A search for a set density across crystals that contain selenium

Goal: pick, from 14 crystals that contain selenium, a crystal with a density of 7.7 g/cm³ within 0.1 g/cm³. The density comes from PET-MAD-S 1.6 runs in UPET 0.3.1, one candidate at a time.

The following table gives the mean atomic mass of every candidate.

| candidate | mean atomic mass (u) |
|---|---|
| RuSe2 (rutile) | 86 |
| Mg6Te5Se (P-3m1) | 72 |
| Pb3SeS2 (I4/mmm) | 127 |
| TiMoSe4 (Imma) | 77 |
| YSe (rock salt) | 84 |
| InAgSe2 (I4_1/amd) | 95 |
| Mg2SeS (Fmmm) | 40 |
| ZnGeSe2 (R-3m) | 74 |
| SnSeS (Imma) | 77 |
| Zn3HgSe4 (Cm) | 89 |
| PtGe3TeSe3 (P4/mmm) | 97 |
| GePb3Se4 (Pm-3m) | 126 |
| Mg2Ag4GeSnSe8 (C2) | 81 |
| AlGaAg2Se4 (I-4) | 79 |

For crystals that contain selenium, earlier results link a higher mean atomic mass to a higher density in most cases, and the search follows this trend. We start with Mg2SeS, which gives 3.5 g/cm³. Too low. The next choice is Pb3SeS2, with a higher mean atomic mass of 127 u, and it returns 7.6 g/cm³. This crystal satisfies the target of 7.7 g/cm³ within the tolerance, and the search closes after two runs.